We look for the pressure that brings the Drude plasma energy of TiSi2 (Fddd) to 5.208 eV, with a tolerance of 0.006 eV, using PBEsol calculations in the unnamed code. The runs are restricted to 0, 2, 4 and 6 GPa, and no other settings can be used.

The first run, at 0 GPa, gives 5.157 eV. At the extreme setting the value is too low. With no setting further out to try, the search has to continue on the opposite side, and 2 GPa is the next candidate. Its result is 5.189 eV. A straight line through the last two runs reaches the target at about 3.2 GPa. The nearest available setting is 4 GPa, which gives 5.221 eV. Although 5.208 eV falls between the results for 2 GPa and 4 GPa, neither is close enough, and there is no setting between them to try. We therefore report 4 GPa, at 5.221 eV, as the closest. Interpolating linearly between the two suggests the target would be reached at about 3.2 GPa.